**Adjusting share of S replaced by Te to bring ZrSO (P2_13) to a target density**

I search for the share of S replaced by Te that gives ZrSO (P2_13) a density of 6.3 g/cm³ (tolerance 0.1 g/cm³), calculating with MACE-MPA-0 in MACE 0.3.16. The settings available to me are 0, 25, 50, 75 and 100 %, and no others.

At 100 % the first run gives 7.3 g/cm³.
The first run already sat at an end of the available settings and gave a value that is too high. Only one direction is left to try. I took 75 %, which gives 6.7 g/cm³.
A straight line through the last two runs reaches the target at about 58 %. The nearest available setting is 50 %, which gives 6.1 g/cm³.
Between 50 % and 75 % there is no further setting to try. Their results bracket 6.3 g/cm³, but neither falls within the tolerance. I note 50 % as the closest, with 6.1 g/cm³, and a linear estimate of about 58 % for where 6.3 g/cm³ would be reached.